**Matching a wanted volume per atom within a set of crystals that contain selenium**

We look for a volume per atom of 26.00 Å³, within 0.30 Å³, among 14 crystals that contain selenium. Each candidate is calculated separately. The method is HSE06, the unnamed program. The mean atomic mass is already known for every candidate. The table lists it.

```json
[
  {"candidate": "In3AgAs2Se2 (P-4m2)", "mean atomic mass (u)": 95.0},
  {"candidate": "Zn2TeSe (P-4m2)", "mean atomic mass (u)": 84.3},
  {"candidate": "In2AgBiSe2 (I-4m2)", "mean atomic mass (u)": 117.4},
  {"candidate": "Al2Ag2Se3S (C2)", "mean atomic mass (u)": 67.3},
  {"candidate": "Li2SeC2SN2 (Pm)", "mean atomic mass (u)": 22.1},
  {"candidate": "CaAl4As4Se (R3m)", "mean atomic mass (u)": 52.7},
  {"candidate": "InSe (rock salt)", "mean atomic mass (u)": 96.9},
  {"candidate": "Ga2CuAgTe3Se (P1)", "mean atomic mass (u)": 96.6},
  {"candidate": "Cu8SeO3 (F-43m)", "mean atomic mass (u)": 52.9},
  {"candidate": "CdGeSe2 (P4/mmm)", "mean atomic mass (u)": 85.7},
  {"candidate": "Li2Ga2Se3S (C2)", "mean atomic mass (u)": 52.8},
  {"candidate": "Li2In4Bi2Se3S (C2)", "mean atomic mass (u)": 96.7},
  {"candidate": "CdPb2SeS2 (P-3m1)", "mean atomic mass (u)": 111.7},
  {"candidate": "Mg2SiGeSe6 (R3)", "mean atomic mass (u)": 62.3}
]
```

Among crystals that contain selenium, a higher mean atomic mass mostly goes with a larger volume per atom. Earlier results show this. It guides our choice.

The search begins with Ga2CuAgTe3Se, which gives 27.76 Å³. This lies above the target. So we move to a lower mean atomic mass. Zn2TeSe has 84.3 u and gives 25.99 Å³. Zn2TeSe meets the target with 25.99 Å³. The search took two runs.